**Searching among crystals of space group C2 for a given band gap**

Among 14 crystals of space group C2, we look for one whose band gap is 3.495 eV, allowing 0.200 eV. Each candidate's band gap is calculated in turn using PBE in GPAW 26.7.0. The crystal structures had been relaxed beforehand with a different method, PBEsol. What we know beforehand is the mean atomic mass of every candidate, listed here:

| candidate | mean atomic mass (u) |
|---|---|
| AlAgAs2P2 | 57.77 |
| ZrSi3O8 | 25.29 |
| TiGe2O6 | 32.12 |
| Li4C2SO5 | 13.65 |
| VZnAs | 63.75 |
| Si2GeS6 | 35.68 |
| Cu2NCl | 44.14 |
| HfSi3O8 | 32.56 |
| Al3In2As5 | 68.52 |
| LuSc5Ta2O14 | 44.80 |
| NaLi3H8N4 | 6.74 |
| V2ZnCdS7 | 45.83 |
| HfTiSi2Ge2 | 71.30 |
| Li2TaNbO6 | 38.37 |

Earlier results for crystals of space group C2 show that those with a higher mean atomic mass mostly have a smaller band gap, and we use this to guide the choice of the next candidate.

Beginning with Al3In2As5, we find a band gap of 1.029 eV. Since the result is below the target, we turn to a crystal with a lower mean atomic mass, namely LuSc5Ta2O14 (44.80 u). It gives 3.442 eV. We have therefore found the crystal in question and can stop here.